Target: band gap of Al2Ga2Se3S (P3m1) equal to 1.37 eV within 0.02 eV, varying pressure. Method r2SCAN+D3(BJ), code GPAW 26.7.0. Only 0, 1, 2, 3 and 4 GPa can be run, and nothing in between.

First run, at 2 GPa: 1.15 eV. Too low. With a single point the direction is unknown, so a second run at 3 GPa: 1.07 eV. The last two runs, joined by a straight line, reach the target at roughly -0.8 GPa. At 0 GPa, the nearest possible setting, the result is 1.36 eV. That is close enough to 1.37 eV to be within the tolerance, so no further runs are needed.

All runs described above, in the order they were made:

```
pressure (GPa),band gap (eV)
2,1.15
3,1.07
0,1.36
```